Among 11 crystals that contain zinc, one with a minimum direct gap of 3.26 eV, within 0.07 eV, is to be found. Candidates are calculated one by one with HSE06+D3(BJ)-ATM in the unnamed plane-wave code. The atomic positions and cell shapes come from an earlier relaxation with PBE. For each candidate, the mean atomic mass is known in advance. It is listed here.

| candidate | structure | mean atomic mass (u) |
|---|---|---|
| ZnO | P6_3mc | 40.7 |
| ZnCdTeSe | R3m | 96.1 |
| ZnTe | P6_3mc | 96.5 |
| Mg3ZnO4 | R-3m | 25.3 |
| Zn2SeS | P3m1 | 60.4 |
| MgZnO2 | P3m1 | 30.4 |
| Zn3CdSe2S2 | P3m1 | 66.3 |
| ZnCd3O4 | P-43m | 58.3 |
| InGaZnO4 | R3m | 44.8 |
| MgZn2Cd2S5 | R3m | 54.0 |
| ZnSe | P6_3mc | 72.2 |

Among crystals that contain zinc, a higher mean atomic mass mostly goes with a smaller minimum direct gap, according to earlier results. This helps us choose the next candidate.

For the first candidate, ZnO, we obtain a minimum direct gap of 2.34 eV. The result is below the target. The next candidate should have a lower mean atomic mass, so we take Mg3ZnO4 (25.3 u) and obtain 4.93 eV. The linear estimate from the last two results is a mean atomic mass of about 35.2 u. We take MgZnO2, whose mean atomic mass of 30.4 u is nearest, and obtain 3.41 eV. After three runs, the search ends without finding the crystal. The rule we followed and the values already computed point to a mean atomic mass somewhere between 30.4 u and 40.7 u. None of the remaining candidates lies in that window. Of all the results, that of MgZnO2 came closest, at 3.41 eV.